Screening crystals with the zinc-blende structure for a target mean nearest-neighbour distance

Among 13 crystals with the zinc-blende structure, one with a mean nearest-neighbour distance of 2.08 Å ± 0.03 Å is sought. Each candidate is calculated in turn, using WC in SIESTA 5.4.2. The mean atomic mass of each candidate is already known:

```
candidate,mean atomic mass (u)
GaN,41.9
BSb,66.3
CdO,64.2
InSb,118.3
GeSn,95.7
GaAs,72.3
ZnS,48.7
AlSb,74.4
ZnTe,96.5
AgI,117.4
GaSb,95.7
ZrAs,83.1
BAs,42.9
```

For crystals with the zinc-blende structure, earlier results indicate that mean atomic masses and mean nearest-neighbour distances mostly rise together. Candidates are chosen accordingly. GaSb is calculated first: 2.67 Å. Too high. Next is GaN, with the lower mean atomic mass of 41.9 u, giving 1.96 Å. A straight line through the last two results puts the target at a mean atomic mass of about 51.0 u. Nearest among those left: ZnS (48.7 u), giving 2.32 Å. From a straight line through the last two points, the target corresponds to a mean atomic mass of about 44.2 u. BAs, at 42.9 u, comes nearest among those left and yields 2.08 Å. This is the crystal that was sought. The search ends.